## Identification of a crystal with a target electron affinity among sheets that contain sulfur

Which of the 11 sheets that contain sulfur has an electron affinity of 3.7 eV? A result within 0.1 eV is accepted, and the electron affinity is obtained for each candidate separately from HSE06 calculations in VASP. Before the values were computed, the structures were relaxed with PBE+D3(BJ).

The band gap of each candidate is known from earlier calculations and is listed in the table below.

<table>
<tr><th>candidate</th><th>form</th><th>band gap (eV)</th></tr>
<tr><td>HfSnS4</td><td>single layer</td><td>1.159</td></tr>
<tr><td>ZrS2</td><td>single layer</td><td>1.917</td></tr>
<tr><td>GaS</td><td>3 layers</td><td>2.610</td></tr>
<tr><td>InS</td><td>parallel, S over a hollow</td><td>2.223</td></tr>
<tr><td>HfTiS4</td><td>2 layers</td><td>1.025</td></tr>
<tr><td>Hf3SeS5</td><td>single layer</td><td>1.875</td></tr>
<tr><td>Cu2WS4</td><td>2 layers</td><td>2.414</td></tr>
<tr><td>Mo2TeS3</td><td>2 layers</td><td>1.627</td></tr>
<tr><td>WS2</td><td>turned 180°, S over S</td><td>2.275</td></tr>
<tr><td>ZrHf3Se4S4</td><td>single layer</td><td>1.366</td></tr>
<tr><td>Zr2PtSnS8</td><td>single layer</td><td>1.752</td></tr>
</table>

The selection is guided by earlier results for sheets that contain sulfur, in which a larger band gap mostly accompanies a smaller electron affinity.

ZrHf3Se4S4 is calculated first. The result is 4.9 eV.

As the result is too high, InS is taken next, its band gap of 2.223 eV being larger. The calculation gives 4.4 eV.

Since the result exceeds the target, the next candidate should have a larger band gap. GaS is chosen (2.610 eV), and 3.7 eV is obtained.

Since the target of 3.7 eV is met within the tolerance, this crystal is taken as the answer.